# Screening crystals that contain tungsten for a target formation energy

Target: a formation energy of -1.48 eV/atom, within 0.08 eV/atom, among 12 crystals that contain tungsten. Candidates are calculated one at a time with PBE in Quantum ESPRESSO.

The table lists the mean atomic mass of each candidate, known beforehand.

\begin{tabular}{lrr}
\hline
candidate & structure & mean atomic mass (u) \\
\hline
NbCuWO6 & R3 & 48.5 \\
WMoO4 & P-42\_1m & 57.3 \\
Cd2WGeO6 & R3 & 57.7 \\
Co3W3Si2Ge & P-62m & 95.2 \\
TiWO5 & Pmm2 & 44.5 \\
HfWSe4 & Pc & 113.0 \\
Hf6W6Bi3Sb & R3 & 182.7 \\
W2MoSi6 & C222 & 70.2 \\
Ru6WMo & P-6m2 & 110.8 \\
ZrNb2WN4 & Cm & 64.6 \\
WMo & CsCl type & 139.9 \\
FeNiPtW & P4mm & 123.4 \\
\hline
\end{tabular}

Among crystals that contain tungsten, a higher mean atomic mass mostly goes with a higher formation energy, according to earlier results. The search uses this.

ZrNb2WN4 is calculated first: -0.90 eV/atom.

Above target. TiWO5, whose mean atomic mass is lower at 44.5 u, gives -2.40 eV/atom.

A straight line through the last two results puts the target at a mean atomic mass of about 56.8 u. Nearest among those left: WMoO4 (57.3 u), giving -1.90 eV/atom.

Below target. Cd2WGeO6, whose mean atomic mass is higher at 57.7 u, gives -1.45 eV/atom.

This crystal matches the target of -1.48 eV/atom. The search ends after four runs.